Screening crystals that contain lead for a chosen Debye temperature

Among 11 crystals that contain lead, one with a Debye temperature of 211.9 K is sought. The tolerance is 7.0 K. Candidates are calculated one after another with PET-OMAD-S in UPET 0.3.1. The table shows the volume per atom for each candidate. These values were obtained in earlier calculations.

| candidate | structure | volume per atom (Å³) |
|---|---|---|
| PbAs2O6 | P-31m | 12.964 |
| SnPb2S3 | P-3m1 | 25.006 |
| CdPb4Te2Se3 | Cm | 28.962 |
| Si5GeSnPb | Cm | 24.018 |
| PbBr2 | Pnma | 29.980 |
| Ca3PbS4 | Pm-3m | 23.361 |
| SnPb4TeSe4 | R3m | 28.954 |
| Mg8Ge3Pb | Pm-3m | 22.653 |
| LaPdPb2 | P4/mmm | 25.229 |
| Pb3As2O8 | C2 | 15.336 |
| HgPbTeS | P4/mmm | 26.939 |

For crystals that contain lead, earlier results link volume per atom and Debye temperature. A higher value of one mostly comes with a lower value of the other. The choice of candidates follows this. Pb3As2O8 is calculated first. It gives 229.1 K. This result is too high. A crystal with a larger volume per atom is therefore next. This is Mg8Ge3Pb, with a volume per atom of 22.653 Å³. It gives 339.1 K. Contrary to the rule of thumb, Mg8Ge3Pb moved the result away from the target. Other factors besides the volume per atom play a part. The search goes on from here. We need to bring the value down, so the next crystal should have a larger volume per atom. We pick PbBr2 (29.980 Å³) and get 102.0 K. The last two results define a straight line. It reaches the target at a volume per atom of about 26.584 Å³. HgPbTeS is nearest among those left, at 26.939 Å³, and it gives 165.4 K. By a straight line through the last two points, the target lies near a volume per atom of 24.709 Å³. Of the candidates left, SnPb2S3 is closest, with 25.006 Å³. It yields 216.8 K. The tolerance is met. The search ends after five runs.